Question: which biaxial strain in the (100) plane gives Ba2ZrTiO6 (Amm2) a density of 5.805 g/cm³, to within 0.020 g/cm³? Runs with the unnamed plane-wave code at the PBE level settle it. The calculations are limited to -2, -1, 0, +1 and +2 %.

A first calculation at -2 % yields 6.053 g/cm³. The value so far is too high. Since stretching a crystal usually lowers its density, the next setting is 0 %, which gives 5.889 g/cm³. From a straight line through the last two runs, the estimate is +1.0 %. The run at +1 %, nearest to it, gives 5.811 g/cm³. This lies close enough to the target of 5.805 g/cm³, and the search is complete after three runs.